Which of 15 crystals of space group R-3 reaches a volume per atom of 24.475 Å³? A deviation of up to 0.400 Å³ is accepted. The candidates are calculated one after the other, using PBEsol in the unnamed code.

The following table gives each candidate with its mean atomic mass, known beforehand.

```
candidate,mean atomic mass (u)
NaTaO3,50.4
TiFeO3,30.3
ScInF6,34.2
La2MnCdO6,54.1
La2ZnSiO6,46.7
Ag6TeO6,67.0
V6WN7,42.0
MnCoF6,28.5
TiAlBi2O6,58.9
LiTaO3,47.2
KTaO3,53.6
SiPbB2O6,35.3
Pt2Bi3Sb,189.8
MgSiSe3,57.9
CuGeO3,36.8
```

For crystals of space group R-3, earlier results link the mean atomic mass to the volume per atom. A higher mean atomic mass mostly means a larger volume per atom. Candidates are chosen accordingly.

MnCoF6 is calculated first. It gives 12.074 Å³.

The last result is too low. A crystal with a higher mean atomic mass is next. This is Pt2Bi3Sb, with a mean atomic mass of 189.8 u. It gives 24.583 Å³.

This crystal is the one sought. The search ends after two runs.